Among 11 crystals that contain platinum, we look for a density of states near the Fermi level of 0.927 states/eV per atom, allowing 0.050 states/eV per atom. Candidates are calculated one after another with PBE in PySCF. Each candidate's mean atomic mass is already available, as shown below.

| candidate | mean atomic mass (u) |
|---|---|
| MnPt3 (Cu3Au type) | 160.0 |
| PdPtSiGe (Pmn2_1) | 100.6 |
| PtSi (Pnma) | 111.6 |
| TiPt (Pmma) | 121.5 |
| NiPt (WC type) | 126.9 |
| Pt2Si3 (P6_3/mmc) | 94.9 |
| ZnPt3 (Cu3Au type) | 162.7 |
| ScPt3 (Cu3Au type) | 157.5 |
| FePt3 (Cu3Au type) | 160.3 |
| Pt2SiGe (Pmc2_1) | 122.7 |
| NiPt3 (Cu3Au type) | 161.0 |

In earlier results for crystals that contain platinum, candidates with a higher mean atomic mass were mostly those with a higher density of states near the Fermi level. This informs which one we try next.

Starting with PtSi, we obtain a density of states near the Fermi level of 0.238 states/eV per atom. The value is too low, and MnPt3, having a higher mean atomic mass of 160.0 u, is therefore examined. It gives 0.774 states/eV per atom. Since the value falls short, we try ZnPt3, whose mean atomic mass is higher at 162.7 u. It gives 0.951 states/eV per atom. The target is met by ZnPt3, with 0.951 states/eV per atom, after three runs.